# Finding the biaxial strain in the (0001) plane that gives Ga4SeS3 (P3m1) a chosen maximum zone-centre phonon frequency without LO shift

This section searches for the biaxial strain in the (0001) plane that brings the maximum zone-centre phonon frequency without LO shift of Ga4SeS3 (P3m1) to 356 cm⁻¹, to within 1 cm⁻¹, using PBE+D3(BJ) calculations in GPAW. Runs are possible at 0, +0.5, +1 and +1.5 %, and not at any setting in between.

A first run is made at 0 %. It gives 359 cm⁻¹.

The search began at the edge of the available settings, where the result came out too high. This leaves one direction open, and the run with +0.5 % gives 356 cm⁻¹.

The target, 356 cm⁻¹, is reached within the tolerance, so the search ends.